At which biaxial strain in the (0001) plane does the Fermi velocity of ZnCuS2 (P3m1) come to 4.03 ×10⁵ m/s, within 0.02 ×10⁵ m/s? The question was answered with PBEsol calculations carried out in the unnamed plane-wave code. Runs are available at 0, +1, +2 and +3 % and at no other settings, which means the setting in question can only be one of these.

The initial run is made at +1 % and gives 3.97 ×10⁵ m/s.
This is too low, and since one run alone does not show which way to go, a second run is made at 0 %, giving 4.03 ×10⁵ m/s.
Since the value is within the tolerance, the search ends at this run, having used two runs in total.